The task is to find the pressure at which the change in volume per atom of ScAg4 (I4/m) reaches -5.683 %, within 0.300 %. Calculations with PET-OMat-S in UPET answer this. Calculations are available only at 2, 4, 6 and 8 GPa.

The search starts at 8 GPa. The result is -7.185 %. A value that is too low came from the first run. That run used a setting at the end of the range. The remaining candidates all lie on one side. 4 GPa comes next. The result is -3.823 %.

The last two runs define a straight line. It meets the target at about 6.2 GPa. The next run is at 6 GPa, the nearest available setting, and gives -5.663 %. The tolerance is met. The search took three runs in total.